We searched for the pressure that gave NbC (rock salt) a change in volume per atom of -1.60 %, within 0.10 %. The calculations used r2SCAN in the unnamed code. We could run the calculations at 2.5, 5, 7.5 and 10 GPa and at no other settings.

First we tried 10 GPa. That gave -2.97 %. The first run sat at the edge of the available settings, and its value came out too low. That left one side to search. 5 GPa came next and gave -1.54 %.

That fell within the tolerance. No further run was needed. By interpolation, exactly -1.60 % corresponded to about 5.21 GPa.